The aim was to find, among 12 films that contain bismuth, one whose band gap is 2.49 eV to within 0.09 eV, calculating candidates one after another with HSE06 in the unnamed code. For each candidate the mean nearest-neighbour distance is already known from earlier calculations:

| candidate | crystal structure | film | mean nearest-neighbour distance (Å) |
|---|---|---|---|
| LaBiO4(001) | C2/c | 6.2 Å | 2.12 |
| GaBiTeO6(11-20) | P312 | 5.2 Å | 1.88 |
| NbBiO4(110) | Cmc2_1 | 3.8 Å | 1.94 |
| InBiO3(11-20) | R3c | 8.8 Å | 2.09 |
| Sr2ScBiO6(11-20) | R-3 | 8.7 Å | 2.10 |
| Bi2SO2(100) | Pnnm | 7.6 Å | 2.25 |
| Bi2SeO6(110) | Ccce | 5.3 Å | 1.85 |
| BiVO4(100) | I4_1/amd | 11.0 Å | 1.79 |
| GaBiO3(001) | Pcca | 19.8 Å | 1.90 |
| SrAgBiSe3(010) | P2_1/m | 10.4 Å | 2.74 |
| Sr2ZnBiP(010) | P2_1/m | 8.9 Å | 2.60 |
| LaBiTeO2(100) | I4mm | 8.1 Å | 2.37 |

The choice is guided by earlier results for films that contain bismuth, in which a larger mean nearest-neighbour distance mostly came with a smaller band gap.

We started with LaBiTeO2(100), which gives 2.07 eV.

Since the result is too low, we chose Bi2SO2(100), whose mean nearest-neighbour distance is smaller at 2.25 Å, and obtained 2.49 eV.

The target, 2.49 eV, is thus matched within the tolerance, and the search ends with this crystal after two runs.